Our task is to locate the biaxial strain in the (001) plane that brings the volume per atom of BiVO4 (I4_1/amd) to 14.11 Å³, within 0.05 Å³, by means of r2SCAN calculations in VASP 6.6.1. The search is restricted to the settings at which runs can be performed, namely -2.4, -1.2, 0, +1.2 and +2.4 %.

The calculation at 0 %, our starting point, gives 14.37 Å³.

Because stretching a crystal usually gives it more volume, a result that is too high tells us on which side of the current setting to look. The next run uses -1.2 % and yields 14.14 Å³. This agrees with the target within the tolerance, and the search concludes.